# Exercise: choosing from crystals of space group Pmm2 by band gap

The target was a band gap of 3.65 eV, with a tolerance of 0.20 eV, and the candidates were 13 crystals of space group Pmm2. Each run used r2SCAN in the unnamed plane-wave code and covered a single candidate.

Each candidate's volume per atom had been calculated earlier. The values were as follows.

| candidate | volume per atom (Å³) |
|---|---|
| Ga3BAs4 | 20.24 |
| Ti3SiO8 | 10.78 |
| HfSi3O8 | 9.72 |
| HfTi3O8 | 11.07 |
| TiSi3O8 | 10.35 |
| ZrSi3O8 | 9.66 |
| B4As3N | 11.59 |
| Si3Ge | 20.73 |
| BaNb | 27.29 |
| BaZrO3 | 14.87 |
| GaIn3P4 | 24.29 |
| GaB3As4 | 15.70 |
| Ga4SbP3 | 22.16 |

Earlier data on crystals of space group Pmm2 showed a larger volume per atom mostly paired with a smaller band gap. The next candidate was chosen with this in mind.

We began with Ga3BAs4 and obtained 0.76 eV. The last value fell short of the target, so TiSi3O8, with its smaller volume per atom of 10.35 Å³, was calculated next, giving 3.76 eV. The value was close enough to 3.65 eV, and the search stopped with this crystal.